## Biaxial strain in the (001) plane as a control on the density of states near the Fermi level of LuYZrTa (Pmm2)

This search looks for the biaxial strain in the (001) plane that brings the density of states near the Fermi level of LuYZrTa (Pmm2) to 1.13 states/eV per atom within 0.01 states/eV per atom. All runs use revTPSS in VASP. All calculations start from structures previously relaxed with r2SCAN. The available settings were limited to -2.25, -1.5, -0.75 and 0 %.

Starting at 0 %, the calculation gives 1.05 states/eV per atom. A value below the target came from the very first run, which used an extreme setting. Only the settings on the opposite side are left, and -0.75 % is tried next, giving 1.09 states/eV per atom. From a linear estimate through the last two runs, the target lies near -1.50 %, so the next run is at -1.5 %, the closest setting available. It gives 1.14 states/eV per atom. That result lies close enough to 1.13 states/eV per atom, so no further run is needed.

The complete set of runs, in the order in which they were made, is given in the table below.

```
strain (%)  DOS within 0.2 eV of the Fermi level (states/eV per atom)
0                                                                1.05
-0.75                                                            1.09
-1.5                                                             1.14
```